Biaxial strain in the (001) plane and the mean nearest-neighbour distance of BaNaZrBiO6 (F-43m): locating a target value

We want the mean nearest-neighbour distance of BaNaZrBiO6 (F-43m) to be 2.2464 Å, within 0.0007 Å. The question is which biaxial strain in the (001) plane gives this. Calculations with PBEsol in VASP 6.6.1 answer it. Calculations are available only at -0.5, 0, +0.5 and +1 %.

The first run is at +1 %. It gives 2.2497 Å.

We have a value that is too high. It is known that stretching a crystal usually moves its atoms apart. This points to +0.5 % as the next setting. That run gives 2.2466 Å. The result lies within the tolerance. We are done after two runs.